For AgGaS2 (I-42d), the thickness of a film with (110) faces was sought at which the electron affinity equals 4.055 eV to within 0.020 eV, using GPAW with revPBE. All structures were relaxed beforehand with PBEsol, and these geometries were kept for the present calculations. Calculations are available only at 4, 6, 8 and 10 Å.

At 4 Å, the first calculation yielded 3.584 eV. A value that was too low was obtained with the first run, which used an extreme setting. Settings on one side only are left to be tried. 8 Å was run next and yielded 4.000 eV. The last step went in the right direction but not far enough, so the next run was made further on, at 10 Å. It gave 4.061 eV. The target of 4.055 eV is thereby met within the tolerance, and the search was stopped.